For WTeS (R3m), the question is which pressure brings the density to 9.48 g/cm³, within 0.02 g/cm³. Runs with LDA in GPAW 26.7.0 settle it. We are restricted to the settings 0, 0.5, 1 and 2 GPa, since these are the only ones for which calculations can be run.

The search starts at 0 GPa, where the calculation gives 9.39 g/cm³. It helps here to recall that pressure raises the density. The value obtained so far is too low, so the next run uses 0.5 GPa, on the side this indicates, and yields 9.49 g/cm³.

This is close enough to the target, and no further run is needed. Between the runs, interpolation puts the point where the value is exactly 9.48 g/cm³ at about 0.450 GPa.